We searched for the pressure that brought the band gap of InAlSb2 (R3m) to 0.83 eV, to within 0.02 eV, using HSE06@PBE calculations in GPAW. The structures used here had first been relaxed with PBE. Only a fixed set of settings was available for the simulations: 0, 0.5, 1, 1.5 and 2 GPa.

At 2 GPa, the starting point, the result was 1.08 eV. The first run had used the setting at one end of the range, and its value came out too high. That left only settings on one side, so the next run used 1 GPa, which gave 0.93 eV.

A linear estimate from the last two runs put the target near 0.33 GPa, so the run was made at 0.5 GPa, the closest setting available. It gave 0.86 eV. The result moved toward the target without reaching it, so the search continued to 0 GPa, which gave 0.78 eV. The search ended without a match. Between 0 GPa and 0.5 GPa, adjacent in the list of settings, the result passed through 0.83 eV, but neither run was close enough. The nearer result belonged to 0.5 GPa, at 0.86 eV. Drawing a straight line between the two suggested the target would be reached at roughly 0.31 GPa.